Searching crystals of space group I4_1/a for a target formation energy

I searched 11 crystals of space group I4_1/a for a formation energy of -1.91 eV/atom, allowing 0.09 eV/atom either way, calculating one candidate at a time with PBEsol in GPAW 26.7.0.

From earlier calculations I already have the volume per atom of every candidate. They are listed here:

```
candidate	volume per atom (Å³)
ZrSnO4	11.3
LuNbS4	21.2
VInO4	10.9
In4Ag	23.9
MoPbO4	14.6
ZrSiO4	9.8
WPbO4	14.7
ZrGeO4	10.4
ZnCu2O4	9.7
WPbS4	24.4
BaAu2O4	15.4
```

I chose candidates using a trend from earlier results for crystals of space group I4_1/a. Within this group, a larger volume per atom is mostly accompanied by a higher formation energy.

1. The first candidate was ZrSnO4. Its formation energy came out as -2.59 eV/atom.
2. Too low. I picked BaAu2O4 next, with a larger volume per atom of 15.4 Å³, and obtained -1.05 eV/atom.
3. A straight line through the last two results puts the target at a volume per atom of about 13.1 Å³. Of the candidates left, MoPbO4 comes nearest with 14.6 Å³, and it gave -1.85 eV/atom.

That matches the target of -1.91 eV/atom within the tolerance, which makes this crystal the one sought. The search took three runs.